Among 10 crystals of three elements, we search for a Debye temperature of 571 K, with a tolerance of 20 K. The Debye temperature is calculated for one candidate after another, with SevenNet-l3i5 in SevenNet.

Below is the known mean atomic mass for each candidate.

| candidate | structure | mean atomic mass (u) |
|---|---|---|
| LiReO4 | Fd-3m | 42.9 |
| MgZn2Se3 | P3m1 | 65.3 |
| CdAu3P6 | C2 | 88.9 |
| Hf4TiC5 | R-3m | 82.2 |
| SrTiO3 | cubic perovskite | 36.7 |
| ZrMoS8 | P422 | 44.4 |
| MgSb2O6 | P4_2/mnm | 40.4 |
| In3As2P | Imm2 | 87.5 |
| Ti3MoSi4 | Pm | 44.0 |
| V12AlSn3 | Fm-3 | 62.2 |

Among crystals of three elements, a higher mean atomic mass mostly goes with a lower Debye temperature. This is known from earlier results. It guided my choice.

First we calculate LiReO4. It gives 187 K. That value is too low. We move to a lower mean atomic mass and take SrTiO3, whose mean atomic mass is 36.7 u. The result is 642 K. A straight line through the last two results puts the target at a mean atomic mass of about 37.7 u. Of the crystals left, MgSb2O6 comes closest, at 40.4 u. It gives 586 K. This result is within the tolerance, so the search is over. This is the crystal we wanted.